At which strain along [010] under uniaxial stress does the mean nearest-neighbour distance of Al3InN4 (Cm) reach 1.9238 Å, within 0.0003 Å? Calculations with PET-MAD-S 1.6 in UPET 0.3.1 answer this. The possible settings are -3, -1.5, 0, +1.5 and +3 %. Values between them were not calculated.

At 0 %, the first result is 1.9192 Å. The last result was too low. In general, stretching a crystal usually moves its atoms apart. This led to +3 % as the next setting, with a result of 1.9246 Å. Since the target lies between the values at 0 % and +3 %, the next setting is +1.5 %. It yields 1.9238 Å. The result lies within the tolerance. No further runs were needed.